This part concerns Si4GeSnN8 (Pm). Using GFN1-xTB calculations in tblite, I search for the strain along [100] under uniaxial stress at which its volume per atom is 11.92 Å³, give or take 0.01 Å³. I have set up calculations at -2.4, -1.2, 0, +1.2 and +2.4 % only. Settings between these values are not possible.

I started at 0 %, which gives 11.78 Å³. The value so far was too low. Since stretching a crystal usually gives it more volume, I moved to +2.4 %, on the side this points to, and obtained 11.92 Å³. That is close enough to the target of 11.92 Å³, and the search ends here.